The task is to find, among 12 crystals of space group Cm that contain arsenic, a crystal with a bulk modulus of 60.91 GPa, give or take 0.40 GPa. Calculations with GFN1-xTB, carried out in tblite 0.8.0, are made for one candidate after another. From earlier calculations, we know the volume per atom of each candidate. The values are collected in the table below.

| candidate | volume per atom (Å³) |
|---|---|
| Al3Ga4As7 | 22.978 |
| Ga4SbAs5 | 23.698 |
| Al5GaAs4P2 | 21.759 |
| Al7InAs3P5 | 22.031 |
| Al5As2P3 | 21.433 |
| Al4AsP3 | 21.430 |
| In6SbAsP4 | 27.823 |
| AlGa3In2As3P3 | 23.530 |
| Ga6SbAsP4 | 23.676 |
| Al6SbAsP4 | 21.808 |
| AlGa4InAs6 | 23.779 |
| Ga5SbAs3P | 24.594 |

In earlier results for crystals of space group Cm that contain arsenic, a larger volume per atom has mostly been accompanied by a lower bulk modulus. We use this trend to decide which of the candidates to examine.

The search begins with Al5GaAs4P2, which yields 67.05 GPa. That result is too high, so a crystal with a larger volume per atom comes next: Ga5SbAs3P, whose volume per atom is 24.594 Å³. It gives 58.45 GPa. A straight line through the last two results puts the target at a volume per atom of about 23.783 Å³. Of the candidates left, AlGa4InAs6 comes nearest, at 23.779 Å³, and it gives 59.63 GPa. Drawing a straight line through the two latest results, we expect the target near a volume per atom of 22.895 Å³. The closest remaining candidate is Al3Ga4As7 (22.978 Å³), which yields 60.72 GPa. This crystal is therefore the one the search was looking for.